The aim was a mean nearest-neighbour distance of 2.0294 Å for Cu4SeSO2 (P2), within 0.0005 Å, by adjusting the biaxial strain in the (001) plane. All runs were PBEsol calculations in VASP. Bear in mind that the only settings available for runs are -2.25, -1.5, -0.75 and 0 %.

To begin with I did a run at 0 % and got 2.0389 Å.

Because stretching a crystal usually moves its atoms apart, a value that is too high tells you which side of the range to search. I therefore went to -1.5 % and got 2.0325 Å.

Drawing a straight line through the last two results gives about -2.23 % for the target. The closest setting I could use was -2.25 %, and there the result was 2.0295 Å.

That falls within the tolerance, so no further runs were needed.

The table below gathers all of those runs, in the order they were made.

| strain (%) | mean nearest-neighbour distance (Å) |
|---|---|
| 0 | 2.0389 |
| -1.5 | 2.0325 |
| -2.25 | 2.0295 |